The goal is to find, among 11 crystals of three elements, one with a maximum zone-centre phonon frequency without LO shift of 875.64 cm⁻¹ ± 20.00 cm⁻¹. Each candidate is calculated with revTPSS in VASP. Previous calculations provide the mean nearest-neighbour distance of every candidate, as listed below.

```
candidate	structure	mean nearest-neighbour distance (Å)
Ga2SbAs	P-4m2	2.53
Li2ClF	P4/mmm	2.31
Lu4Bi3P	Pm-3m	3.00
SnSiO4	Cmmm	1.84
SrTiO3	cubic perovskite	2.13
LuAgS2	R-3m	2.66
Al2SbP	R3m	2.45
BaSnO3	cubic perovskite	2.25
PbTiO3	cubic perovskite	2.14
In2AsP	P-4m2	2.59
InBN2	P-4m2	1.78
```

The choice of candidate follows a trend seen in earlier results for crystals of three elements: a larger mean nearest-neighbour distance mostly comes with a lower maximum zone-centre phonon frequency without LO shift.

For Li2ClF, the first candidate, the calculated maximum zone-centre phonon frequency without LO shift is 497.37 cm⁻¹. The value falls short. InBN2, with a smaller mean nearest-neighbour distance of 1.78 Å, is tried next and gives 870.38 cm⁻¹. This crystal matches the target of 875.64 cm⁻¹, and the search ends after two runs.